Finding the biaxial strain in the (001) plane at which ZrNb3CN3 (Pm) reaches a target density

I ask at which biaxial strain in the (001) plane the density of ZrNb3CN3 (Pm) reaches 8.30 g/cm³, within 0.03 g/cm³, and answer this with PBEsol calculations in VASP. Only the settings -2.4, -1.2, 0, +1.2 and +2.4 % could be computed, so the answer has to be chosen from among them.

The initial run at 0 % gives a value of 8.09 g/cm³. At this point my result was too low. It is known that stretching a crystal usually lowers its density, so the next setting I chose was -1.2 %, and it yielded 8.24 g/cm³. The last step went in the right direction but not far enough, so I continue to -2.4 %. This gives 8.39 g/cm³. No setting met the target. The target of 8.30 g/cm³ lies between the results for -2.4 % and -1.2 %, which are neighbouring settings, but neither result is within the tolerance. The closest is -1.2 %, with 8.24 g/cm³. A linear interpolation between the two suggests the target would be reached at about -1.7 %.

For completeness, I list every run in the sequence in which it was carried out.

```
strain (%)  density (g/cm³)
0                      8.09
-1.2                   8.24
-2.4                   8.39
```